For ScAlN2 (C2/m), the biaxial strain in the (010) plane is to be found at which the density equals 4.33 g/cm³ within 0.01 g/cm³. Runs are made with PBEsol in the unnamed code. The available settings are restricted to -1.6, -0.8, 0, +0.8 and +1.6 %.

The search is begun at 0 %, where 4.22 g/cm³ is found.

Because stretching a crystal usually lowers its density, a value that is too low indicates on which side the search should continue. Accordingly, -1.6 % is tried next, and 4.33 g/cm³ is obtained. With this result inside the tolerance, the search is complete after two runs.